Which of 16 crystals that contain nickel gives a density of 9.2 g/cm³? We accept results within 0.2 g/cm³. Calculations use PBEsol in Quantum ESPRESSO 7.5, one candidate at a time.

For all candidates, the mean atomic mass is known in advance:

\begin{tabular}{lrr}
\hline
candidate & structure & mean atomic mass (u) \\
\hline
Ni6HgSn & R-3m & 83.93 \\
NiRu & P4/nmm & 79.88 \\
Co2NiAg & R3m & 71.11 \\
HfGaNi2 & Heusler & 91.40 \\
Ni5PtSi3 & Amm2 & 63.64 \\
NiCuPtMo9 & P4mm & 98.41 \\
Sc2NiPd & Heusler & 63.76 \\
NiPd2RuGe2 & P-4m2 & 86.31 \\
Fe2CoNi & Pmm2 & 57.33 \\
Al6NiPt2Ru3 & Cmmm & 76.16 \\
NiSiC & half-Heusler & 32.93 \\
Co4NiSi10 & I4/m & 38.35 \\
Al8Ni5Cu2Ir & Cmmm & 51.79 \\
Fe3Co2Ni & P-3m1 & 57.35 \\
MnAlNi2 & Heusler & 49.83 \\
Fe2Co3Ni3 & P4mm & 58.07 \\
\hline
\end{tabular}

Among crystals that contain nickel, a higher mean atomic mass mostly goes with a higher density. This comes from earlier results. It helps us pick the next candidate.

For Fe2CoNi, the first candidate, we get 8.7 g/cm³. This is too low. So we pick a crystal with a higher mean atomic mass: Ni5PtSi3, at 63.64 u. It gives 9.1 g/cm³. This is the crystal the search was after. It took two runs to find it.